## Finding among crystals that contain cobalt a crystal with a target density

Out of 16 crystals that contain cobalt, the aim was to find one with a density of 5.1 g/cm³, allowing 0.3 g/cm³. Candidates were calculated one after another with PET-OMat-S in UPET. Before any runs were made, the mean atomic mass of every candidate was available, and the table listed it.

| candidate | structure | mean atomic mass (u) |
|---|---|---|
| FeCo2Ni4 | R-3m | 58 |
| MnCo3Ni | R3m | 58 |
| MnFe2Co | P2/m | 56 |
| Fe2Co3Pd3 | P-4m2 | 76 |
| Sc2FeCoO6 | R3 | 30 |
| HfCo3P2 | P6/mmm | 70 |
| Co2NiMo2 | I4/mmm | 74 |
| Al6CoCu2Ag | P3m1 | 46 |
| Co2CuPt | Pmmm | 94 |
| ScTaMnCo | P4mm | 85 |
| Co3Au | Cu3Au type | 93 |
| Co9Ag | Amm2 | 64 |
| CoNiSn | P3m1 | 79 |
| Ti2CoCu | P4/mmm | 55 |
| MnFeCo2Ni2Pt2 | P4/mmm | 92 |
| Al3CoNi | Imm2 | 40 |

The choice was guided by earlier results for crystals that contain cobalt: among them, a higher mean atomic mass mostly came with a higher density. Starting with FeCo2Ni4, we found a density of 8.9 g/cm³. Since the last result was too high, a candidate with a lower mean atomic mass was taken. For Sc2FeCoO6 (30 u), 4.7 g/cm³ was obtained. According to a straight line through the two latest points, the target corresponded to a mean atomic mass near 33 u. We chose Al3CoNi, whose mean atomic mass of 40 u came closest, and obtained 4.9 g/cm³. The result was within the tolerance of the target, which identified this crystal as the one sought.